The task is to find a crystal with a net spin moment per atom of 1.6 μB among 11 crystals of space group Amm2. A result within 0.1 μB counts. We run LAK in VASP 6.6.1, one candidate at a time. All structures had already been relaxed with PBEsol. The calculations here used those structures. We already know the density of states near the Fermi level of every candidate from earlier calculations. Here they are.

```
candidate    DOS within 0.2 eV of the Fermi level (states/eV per atom)
Fe4Co2NiPt                                                         0.6
VPb2SbO6                                                           0.3
CrW2CO2                                                            0.4
Fe3Pt2Re3                                                          0.8
VWO5                                                               0.2
Mn3W3B4                                                            0.3
Fe2CoNi2Pd3                                                        0.4
Fe2Ni2Pd3Pt                                                        0.5
Co4NiPd3                                                           0.7
CrW2As2C                                                           0.4
Fe3Pd2Re3                                                          0.8
```

In earlier results for crystals of space group Amm2, density of states near the Fermi level and net spin moment per atom mostly rise together. So we pick candidates by their density of states near the Fermi level.

Our first calculation is for Fe4Co2NiPt. It gives 2.1 μB. Since the value exceeds the target, the next candidate should have a lower density of states near the Fermi level. This is CrW2CO2, at 0.4 states/eV per atom, which yields 0.5 μB. Draw a straight line through the last two results. It puts the target at a density of states near the Fermi level of about 0.5 states/eV per atom. Of the candidates left, Fe2Ni2Pd3Pt comes nearest, at 0.5 states/eV per atom. It gives 1.2 μB. The search is over, and it found no match. Keep in mind what the rule told us. The wanted density of states near the Fermi level lies between 0.5 states/eV per atom and 0.6 states/eV per atom. Every untried candidate falls outside this range. For reference, Fe2Ni2Pd3Pt gave the closest result, 1.2 μB.